We look among 8 crystals of three elements for one with a minimum optical phonon frequency of 41 cm⁻¹, to within 2 cm⁻¹. Each candidate is calculated separately with SevenNet-l3i5 in SevenNet. Previous calculations provide the bulk modulus for every candidate:

| candidate | structure | bulk modulus (GPa) |
|---|---|---|
| InCu3O2 | R-3m | 53.2 |
| Al3CuIr | P3m1 | 143.3 |
| LaWSb3 | Pbcm | 67.3 |
| AlCuRu2 | I-4m2 | 207.2 |
| CeAl2Ir2 | I4/mmm | 124.1 |
| NiCu2Ir | P4mm | 148.4 |
| Mg14AgSb | P-6m2 | 40.8 |
| Mn3Zn2Au | P-3m1 | 110.5 |

We rely on a trend seen earlier for crystals of three elements: where the bulk modulus is higher, the minimum optical phonon frequency is mostly higher as well. This helps decide which candidate comes next. The first candidate is Al3CuIr, and its minimum optical phonon frequency comes out at 125 cm⁻¹. That is above the target, so the next candidate should have a lower bulk modulus: Mg14AgSb, whose bulk modulus is 40.8 GPa. It gives 41 cm⁻¹. This crystal meets the target of 41 cm⁻¹ within the tolerance, so it is the one we were looking for, found after two runs.